**A target band gap among crystals of space group I4_1/amd**

For a set of 10 crystals of space group I4_1/amd, the task is to find one with a band gap of 3.12 eV, within 0.10 eV. Candidates are calculated one by one with r2SCAN in the unnamed code. Values of mean nearest-neighbour distance from earlier calculations are collected for all candidates in the following table.

| candidate | mean nearest-neighbour distance (Å) |
|---|---|
| GaCuTe2 | 2.772 |
| CuPt | 2.668 |
| YVO4 | 1.806 |
| ThPb | 3.312 |
| MgCr2O4 | 1.972 |
| LiAlO2 | 1.895 |
| WB | 2.102 |
| LuAgS2 | 2.677 |
| BSbO4 | 1.574 |
| Sc2C | 2.264 |

Among crystals of space group I4_1/amd, a larger mean nearest-neighbour distance has mostly come with a smaller band gap in earlier results. The search used this to decide which candidate to try.

The first calculation, for LiAlO2, gives 7.12 eV. Because this is too high, we move to a larger mean nearest-neighbour distance and calculate GaCuTe2, whose mean nearest-neighbour distance is 2.772 Å. This gives 0.00 eV. From a straight line through the last two results, the target should lie at a mean nearest-neighbour distance of about 2.388 Å. Sc2C, at 2.264 Å, is the nearest of those left and gives 0.00 eV. Too low, so a crystal with a smaller mean nearest-neighbour distance is tried: MgCr2O4, at 1.972 Å, which gives 2.52 eV. We stopped after four runs because no untried candidate has a mean nearest-neighbour distance between 1.895 Å and 1.972 Å. According to the results and the search rule, this is the range where the wanted crystal should lie. Among the computed crystals, MgCr2O4 was closest, at 2.52 eV.